## LiH2ClO (Cmcm): biaxial strain in the (100) plane required for a target minimum direct gap

Calculations with PBE+D3 in GPAW serve to find the biaxial strain in the (100) plane at which the minimum direct gap of LiH2ClO (Cmcm) equals 5.426 eV within 0.005 eV. The calculations start from structures relaxed earlier with PBE. Runs could be performed at -0.75, 0, +0.75 and +1.5 % and at no other settings.

The search starts at +0.75 %, which gives 5.358 eV. The value falls short of the target, and the way to go is not yet known. A run at +1.5 % gives 5.323 eV.

By a linear estimate from the last two runs, the target lies at about −0.71 %. The nearest setting, −0.75 %, yields 5.425 eV. This falls within the tolerance, which concludes the search.

The table below summarizes every run, arranged in the sequence in which it was performed.

```
strain (%),minimum direct gap (eV)
0.75,5.358
1.5,5.323
-0.75,5.425
```